The target was a minimum direct gap of 5.601 eV for C (diamond), with a tolerance of 0.030 eV, and the setting to find was the strain along [001] under uniaxial stress. All runs used PBEsol in ABINIT 10.8.3. The set of settings open to calculation was -3, -2, -1 and 0 %, and nothing else.

At −3 %, the first result was 5.028 eV.

The result from the first run, made at an end setting, was too low. Because no setting existed past that end, the search could only continue in one direction, and −1 % gave 5.399 eV.

A linear estimate from the previous two points gave about +0.1 %. I ran the nearest available setting, 0 %, which gave 5.583 eV.

That matched the target of 5.601 eV within the tolerance, so I stopped.